To find the pressure at which Co4Si3Ge (P2_1) has a density of 7.35 g/cm³ (within 0.02 g/cm³), I ran a series of GFN1-xTB calculations with tblite 0.8.0. Runs are only possible at 0, 2.5, 5, 7.5 and 10 GPa, so the answer has to come from one of those settings.

Starting at 5 GPa, the calculation yields 7.20 g/cm³.

The value so far is too low, and since pressure raises the density, the next setting to try is 7.5 GPa, which gives 7.28 g/cm³.

A linear estimate from the last two results points to roughly 9.7 GPa. Running at 10 GPa, the nearest setting to that, gives 7.36 g/cm³.

That falls within the tolerance, so no further runs are needed.

To keep track of everything, I have put all the runs in one table, in the order they were done.

| pressure (GPa) | density (g/cm³) |
|---|---|
| 5 | 7.20 |
| 7.5 | 7.28 |
| 10 | 7.36 |